# Search among crystals of three elements for a target band gap

Sought: one of 8 crystals of three elements with a band gap of 4.12 eV, within 0.20 eV. Candidates are calculated one at a time with LAK in VASP. Before these calculations, each structure was relaxed with PBEsol. For all candidates the mean atomic mass is known and listed below.

| candidate | structure | mean atomic mass (u) |
|---|---|---|
| LiVS2 | C2/m | 31 |
| LiNbO3 | R3c | 30 |
| Zr2HfN3 | Cmcm | 67 |
| CaZn3O4 | P3m1 | 38 |
| Zn7Se2S5 | I-4m2 | 55 |
| In6AsP5 | C222 | 77 |
| Si3GeO8 | Pmmm | 24 |
| Ge2SnO6 | C222 | 40 |

Among crystals of three elements, those with a higher mean atomic mass have mostly had a smaller band gap in earlier results, and the search uses this. LiVS2 is calculated first and gives 0.00 eV. The value falls short of the target, so the next candidate has a lower mean atomic mass. Si3GeO8, at 24 u, gives 5.11 eV. The last two results, joined by a straight line, suggest a mean atomic mass of about 25 u. The nearest candidate still available is LiNbO3 at 30 u. It gives 4.05 eV. The result is within the tolerance. This crystal is the one sought, found after three runs.